Problem: which of 9 crystals of space group I-42m that contain oxygen has a density of 6.16 g/cm³ within 0.08 g/cm³? The density is calculated one candidate at a time with r2SCAN in VASP 6.6.1. Known mean atomic mass of the candidates:

```
candidate  mean atomic mass (u)
ScTi2AuO6                 43.37
SrNbAl2O6                 33.05
Cu2GeO4                   37.67
ZrSi2GeO8                 29.00
LuYAl2O6                  41.38
Cu2SiO4                   31.31
VAu3O4                    88.23
Cu2SnO4                   44.26
SrLaZr2O6                 50.50
```

The choice is guided by earlier results for crystals of space group I-42m that contain oxygen, in which a higher mean atomic mass was mostly accompanied by a higher density. The first run, on ZrSi2GeO8, yields 4.80 g/cm³. The result falls short of the target. The next candidate has a higher mean atomic mass: Cu2SnO4 (44.26 u), giving 5.97 g/cm³. Too low. Next: SrLaZr2O6, with a higher mean atomic mass (50.50 u). Result: 6.00 g/cm³. A linear estimate gives about 83.78 u for the mean atomic mass required. Among the candidates not yet calculated, VAu3O4 is closest at 88.23 u. Its result is 9.49 g/cm³. Outcome after four runs: no match. Expected range of mean atomic mass, from the results and the search rule: 50.50 u to 88.23 u. Untried candidates in this range: none. Closest result: SrLaZr2O6, at 6.00 g/cm³.